Selecting from crystals that contain arsenic by band gap

The task is to find, among 11 crystals that contain arsenic, a crystal with a band gap of 1.32 eV, within 0.20 eV. The band gap is computed for one candidate after another, using mBJ in VASP. All crystal structures had been optimized with PBEsol before the calculations.

The mean atomic mass of each candidate is already known. It is listed below.

<table>
<tr><th>candidate</th><th>mean atomic mass (u)</th></tr>
<tr><td>Sr2AsI (R-3m)</td><td>94.3</td></tr>
<tr><td>CuAsS2 (R3m)</td><td>50.6</td></tr>
<tr><td>SbAs (P2_1/m)</td><td>98.3</td></tr>
<tr><td>In2AsP (P-4m2)</td><td>83.9</td></tr>
<tr><td>Ga3In3Sb3As2P (Pm)</td><td>91.6</td></tr>
<tr><td>LiAsO3 (R-3c)</td><td>26.0</td></tr>
<tr><td>Ga3AlAs4 (P-43m)</td><td>67.0</td></tr>
<tr><td>In6BiSbAs2P2 (C2)</td><td>102.6</td></tr>
<tr><td>Al2GaIn2As5 (Imm2)</td><td>72.8</td></tr>
<tr><td>LiAsF6 (R-3)</td><td>24.5</td></tr>
<tr><td>Al4Sb2AsP (Pm)</td><td>57.2</td></tr>
</table>

Among crystals that contain arsenic, a higher mean atomic mass mostly goes with a smaller band gap. This is known from earlier results. It helps us choose the next candidate.

The first candidate is Ga3AlAs4. Its band gap comes out as 1.72 eV. This is too high. So we choose a crystal with a higher mean atomic mass: Al2GaIn2As5, with 72.8 u. It gives 1.43 eV. That is close enough to 1.32 eV. This crystal is our answer.